Selection by formation energy within a set of crystals of space group P4mm

This search covers 11 crystals of space group P4mm. The target is a formation energy of −0.7061 eV/atom, within 0.0400 eV/atom. PBEsol calculations in GPAW are run for one candidate at a time.

For each candidate, the mean nearest-neighbour distance is already available from earlier calculations. These values are collected in the following table.

```
candidate    mean nearest-neighbour distance (Å)
Ti2CuAg                                   2.6619
HfAlCoRh                                  2.6174
CaIn2Si2                                  2.7743
W3MoSe12                                  2.3417
PbZrO3                                    2.1249
CaGa2Si2                                  2.6367
TiAlPtRu                                  2.6267
CuAu2Sn                                   2.7013
Al6Ni2PtRh3                               2.5445
Mg2Pb3As3                                 2.9136
CaTl2Si2                                  2.8271
```

Earlier results for crystals of space group P4mm show that those with a larger mean nearest-neighbour distance mostly have a higher formation energy. This trend guides the choice of candidates. We start with CaGa2Si2. The calculation gives −0.0810 eV/atom. Too high, so we move to a smaller mean nearest-neighbour distance. The candidate is Al6Ni2PtRh3, at 2.5445 Å. The calculation yields −0.8969 eV/atom. A straight line through the last two results puts the target at a mean nearest-neighbour distance of about 2.5661 Å. Of the crystals left, HfAlCoRh comes nearest with 2.6174 Å, and it gives −0.7144 eV/atom. The search stops at HfAlCoRh. Its value of −0.7144 eV/atom lies close enough to −0.7061 eV/atom.